At which share of In replaced by Al does the formation energy of In3Se2S (single layer) come to −0.4897 eV/atom, within 0.0100 eV/atom? We determine this with PET-OMAD-S in UPET 0.3.1. Calculations are possible at 0, 33.3, 50, 83.3 and 100 % and at no intermediate or further settings.

The first run, at 50 %, gives −0.6092 eV/atom. The result falls short of the target, but one run alone does not indicate the direction. A second run at 0 % gives −0.4832 eV/atom. The result meets the target within the tolerance, and the search stops after two runs.